Finding the biaxial strain in the (0001) plane that gives a target volume per atom for Al2CS (R3m)

Target: volume per atom of Al2CS (R3m) equal to 15.04 Å³ within 0.04 Å³, varying biaxial strain in the (0001) plane. Method MACE-MPA-0, code MACE. Only -3.6, -2.4, -1.2 and 0 % can be run, and nothing in between.

I began at 0 % and got 15.62 Å³. Current result: too high. Stretching a crystal usually gives it more volume, so the correction points one way, and -2.4 % is the next run. It gives 15.02 Å³. The target was 15.04 Å³, and this result is within the tolerance, which ends the search. Interpolated between the runs, 15.04 Å³ exactly corresponds to about -2.32 %.